Strain along [001] under uniaxial stress and the mean nearest-neighbour distance of RbCaIBr2 (Pmma)

Calculations with PBE in VASP show at which strain along [001] under uniaxial stress the mean nearest-neighbour distance of RbCaIBr2 (Pmma) comes to 3.0776 Å, within 0.0007 Å. The available settings are -2.4, -1.2, 0, +1.2 and +2.4 %. No others can be used.

We start at 0 %. The result is 3.0820 Å. A value that is too high calls for a change of setting. Since stretching a crystal usually moves its atoms apart, the change went toward -1.2 %. This gave 3.0775 Å. This is within the tolerance, and the search ends.